This search finds the share of Al replaced by Sc that gives GaAlP2 (P-4m2) a lattice parameter c of 10.95 Å, within 0.04 Å. Each run is a PET-MAD-S 1.6 calculation in UPET 0.3.1. No setting other than 0, 25, 50, 75 and 100 % can be run.

At 75 %, the first run yields 11.48 Å. The value lies above the target. With one point the direction is unknown, so a second run follows at 50 %, giving 11.21 Å. By a linear estimate the target lies at about 26 %. The run at 25 %, the nearest setting, gives 11.09 Å. The direction was right, the step too small. At 0 %, further along, the value is 10.93 Å. That result meets the target of 10.95 Å within the tolerance. The search stops after four runs.